## Identifying a crystal with a required mean nearest-neighbour distance among crystals that contain tin

We sought, among 11 crystals that contain tin, a crystal with a mean nearest-neighbour distance of 2.18 Å, within 0.04 Å. The mean nearest-neighbour distance was calculated for one candidate at a time with PBE in VASP.

For all candidates, the mean atomic mass is available beforehand, as listed below.

| candidate | structure | mean atomic mass (u) |
|---|---|---|
| Mg2SiSnO6 | R3 | 29 |
| Si2GeSn3 | Imm2 | 81 |
| Sr2ZrSnO6 | P4/mbm | 48 |
| Ge3Sn3N8 | R-3m | 49 |
| CuAg5Sn2 | Pm | 105 |
| Sn5Te3SeS | I4mm | 109 |
| Ge3Sn5Pb2 | Cm | 123 |
| Cs2SnI4Br2 | I4/mmm | 117 |
| SnPb3SeS3 | Pm-3m | 114 |
| Au3Pd3Sn2 | Pm | 143 |
| HfCd2SnO6 | R3 | 62 |

The choice of the next candidate draws on earlier results for crystals that contain tin, in which a higher mean atomic mass was mostly accompanied by a larger mean nearest-neighbour distance.

The first calculation, for Au3Pd3Sn2, yields a mean nearest-neighbour distance of 2.76 Å. Since the result is too high, a candidate with a lower mean atomic mass was selected, namely CuAg5Sn2 (105 u), which gives 2.91 Å. Contrary to the expected trend, CuAg5Sn2 moves the result away from the target, so the mean atomic mass cannot be the sole guide. As the result exceeds the target, we turned to Sr2ZrSnO6, whose mean atomic mass is lower (48 u). The calculated value is 2.19 Å. The search is thus completed with Sr2ZrSnO6, whose value of 2.19 Å meets the target, after three runs.